Calculations with VASP at the PBEsol level are used to find the biaxial strain in the (001) plane at which Pd2SiGe (P2_1/m) has a density of 8.657 g/cm³ ± 0.010 g/cm³. The permitted settings are -1.2, 0, +1.2 and +2.4 %. No other values can be requested.

The search starts at +1.2 %, which gives 8.471 g/cm³.

Value so far: too low. Physically, stretching a crystal usually lowers its density. The search therefore moves to -1.2 %, with the result 8.660 g/cm³.

This is within the tolerance, and the search ends.

Interpolating between the calculated points gives about -1.16 % for exactly 8.657 g/cm³.